The goal is a mean nearest-neighbour distance of 2.4790 Å, within 0.0005 Å, for Mg2AlAgSe4 (I-42m), and the setting we vary is the biaxial strain in the (001) plane. All runs use PBEsol in VASP. The settings open to us are 0, +0.8, +1.6 and +2.4 %, and no runs are possible in between.

The first run, at 0 %, gives 2.4684 Å. Our current value is too low. Physics points the way here: stretching a crystal usually moves its atoms apart. Following that, we moved to +1.6 % and obtained 2.4754 Å. From a straight line through the previous two points, the target should lie at roughly +2.42 %. Running at the nearest setting, +2.4 %, gives 2.4788 Å. This lies within the tolerance of the target, so the search ends here, after three runs.